The aim here is to find the biaxial strain in the (110) plane that gives NaLaSn2O6 (I-42m) a mean nearest-neighbour distance of 2.1308 Å within 0.0020 Å. All calculations were done with PBEsol in VASP 6.6.1. Only -2, -1, 0, +1 and +2 % can be used as settings.

A first run at 0 % results in 2.1436 Å.

The value so far is too high. Since stretching a crystal usually moves its atoms apart, I moved to −2 %, which gave 2.1163 Å.

Drawing a straight line through the two most recent results puts the target at roughly −0.9 %. The nearest setting I can use is −1 %. It gives 2.1296 Å.

The value is within the tolerance, so the search was complete after three runs.